This section asks one question. What biaxial strain in the (001) plane gives VNiPt (Pmmm) a density of states near the Fermi level of 0.77 states/eV per atom, within 0.01 states/eV per atom? Runs with LDA in VASP settle it. A separate relaxation with PBEsol gave the crystal structures used here. The available settings are -3, -1.5, 0, +1.5 and +3 %. No others can be used.

At 0 %, the first run yields 0.81 states/eV per atom. The value is too high. A single run gives no direction, so we try +1.5 %. The result is 0.85 states/eV per atom. Drawing a straight line through the last two results gives about -1.5 %. The run at -1.5 %, the nearest setting, yields 0.77 states/eV per atom. This meets the target of 0.77 states/eV per atom within the tolerance. The search ends after three runs.